The search covers 15 crystals of four elements for an effective electron mass of 0.61 mₑ, within 0.04 mₑ. Each candidate is run separately with LDA in GPAW. Structures come from an earlier relaxation with PBEsol. Earlier calculations already provide the band gaps of the candidates, shown here:

| candidate | band gap (eV) |
|---|---|
| Sr2ZrSnO6 (I4/m) | 4.04 |
| Si2GeSnO8 (P-1) | 2.43 |
| AlGa3InAs5 (C2) | 0.31 |
| SrCdS2O8 (Amm2) | 2.87 |
| ZnBe3Se2S2 (P3m1) | 3.14 |
| SrCaSn2O6 (Fm-3m) | 1.44 |
| Sr2MgZnF8 (P4/mmm) | 4.20 |
| AlGaPbO4 (Cc) | 3.67 |
| Mg3ZnCd2Se6 (P1) | 1.33 |
| AlIn4As2P3 (Cm) | 0.46 |
| HfCu2HgS4 (I-42m) | 0.64 |
| BaSrTe2O6 (Pm) | 2.13 |
| CaHfAl2O6 (Imm2) | 4.07 |
| Al2GaInO6 (Cm) | 2.58 |
| NaLiTa2O6 (Fm-3m) | 2.21 |

For crystals of four elements, earlier results suggest that the effective electron mass is mostly larger where the band gap is larger, so the choice follows the band gap.

1. First up is ZnBe3Se2S2, at 0.27 mₑ.
2. Since the result falls short of the target, the next candidate is chosen with a larger band gap. This is Sr2MgZnF8, with a band gap of 4.20 eV, and its calculation yields 0.59 mₑ.

This crystal fits the target, so the search stops here.